One candidate at a time, calculations with PW91 in Quantum ESPRESSO determine the ionisation energy until one of 9 films with (100) faces gives 6.887 eV within 0.100 eV. A separate method, PBEsol, supplies the relaxed crystal structures used here. The table below lists the band gap for each candidate, taken from earlier calculations.

```json
[
  {"candidate": "GeO2(100)", "crystal structure": "P4_32_12", "film": "10.0 Å", "band gap (eV)": 3.120},
  {"candidate": "RbC2N3(100)", "crystal structure": "Pbcm", "film": "8.6 Å", "band gap (eV)": 4.541},
  {"candidate": "Bi2SeO2(100)", "crystal structure": "I4/mmm", "film": "3.9 Å", "band gap (eV)": 1.568},
  {"candidate": "Al5As3P2(100)", "crystal structure": "Imm2", "film": "7.9 Å", "band gap (eV)": 1.269},
  {"candidate": "ZrTiO4(100)", "crystal structure": "–", "film": "10 Å, O at the surface", "band gap (eV)": 2.412},
  {"candidate": "Pb2SeS(100)", "crystal structure": "P4/nmm", "film": "8.6 Å", "band gap (eV)": 1.033},
  {"candidate": "Cs2NF(100)", "crystal structure": "–", "film": "7 Å, Cs at the surface", "band gap (eV)": 0.699},
  {"candidate": "RbAuS(100)", "crystal structure": "Cmcm", "film": "13.2 Å", "band gap (eV)": 1.914},
  {"candidate": "Si2CN4(100)", "crystal structure": "Aea2", "film": "13.8 Å", "band gap (eV)": 3.761}
]
```

The search relies on a trend from earlier results for films with (100) faces: where the band gap is larger, the ionisation energy is mostly higher as well.

1. GeO2(100) comes first and gives 8.359 eV.
2. That is too high, so the next candidate has a smaller band gap: RbAuS(100), with a band gap of 1.914 eV. It gives 4.299 eV.
3. By a linear estimate, the target corresponds to a band gap of about 2.683 eV. Of the candidates left, ZrTiO4(100) with 2.412 eV comes closest and returns 6.425 eV.

The search ends without a match. The results so far and the rule that guides the search place the wanted crystal at a band gap between 2.412 eV and 3.120 eV, but no untried candidate falls in that range. The closest result belongs to ZrTiO4(100), at 6.425 eV.